MACE-MPA-0+D3(BJ) calculations with MACE 0.3.16 locate the biaxial strain in the (11-20) plane giving YScIn2N4 (P3m1) an in-plane stress of -2.51 GPa (tolerance 0.30 GPa). The accessible settings are restricted to -3, -1.5, +1.5 and +3 %.

A first calculation at -1.5 % yields -1.85 GPa. The current value is too high, and more stretching needs more tensile stress. The search therefore moves to -3 %, with -3.32 GPa. Between the adjacent settings -3 % and -1.5 %, the result crosses the target of -2.51 GPa without either falling within tolerance. -1.5 % is closest, with -1.85 GPa. Linear interpolation gives about -2.2 %.